## Target Young's modulus within crystals that contain aluminium

The search covers 16 crystals that contain aluminium. Its aim is a Young's modulus of 50 GPa, within 7 GPa. Each step is one calculation with SevenNet-l3i5 in SevenNet 0.13.0. The table below lists one value per candidate. That value is the mean nearest-neighbour distance, taken from earlier calculations.

| candidate | mean nearest-neighbour distance (Å) |
|---|---|
| Al2CoCu2 (R3m) | 2.5302 |
| AlCu2Rh (P4/mmm) | 2.5538 |
| Sc3AlCu2O8 (R-3m) | 1.9884 |
| AlGa2Sb2As (P3m1) | 2.5853 |
| AlCoCu (half-Heusler) | 2.4000 |
| Al2Ga4P3N3 (P3m1) | 2.1015 |
| TiAl4C4 (P-3m1) | 2.0156 |
| YAlGa2N4 (P-42m) | 1.9942 |
| AlGaCo (half-Heusler) | 2.4547 |
| AlGa2As3 (Imm2) | 2.4869 |
| Al2Ga4PN5 (P1) | 1.9612 |
| ScAlO3 (R3) | 1.9551 |
| LaScTiAlO6 (R3) | 2.0024 |
| Al4AgAu3O8 (Imm2) | 1.9839 |
| Al3AsPN (P3m1) | 2.1614 |
| Sc2AlGa3N6 (C2/m) | 2.0976 |

Among crystals that contain aluminium, a larger mean nearest-neighbour distance mostly goes with a lower Young's modulus. This rule comes from earlier results. It is used to pick the next candidate.

The first candidate is AlCu2Rh. Its Young's modulus comes out as 125 GPa. The target is lower. Hence AlGa2Sb2As is tried, whose mean nearest-neighbour distance is larger at 2.5853 Å. Its value is 52 GPa. This crystal is the one that was looked for.